Here we search for the thickness of a film with (0001) faces that gives Nb3Te4 (P6_3/m) a surface energy of 0.773 J/m², with a tolerance of 0.020 J/m², by running PBE calculations in VASP. Runs are available at 3.6, 5.5, 7.3 and 9.1 Å and at no other settings.

Starting at 5.5 Å, the calculation returns 0.679 J/m². We are below the target, so we need a second point to see the trend. At 7.3 Å we get 0.774 J/m². That is within the tolerance, and no further runs are needed.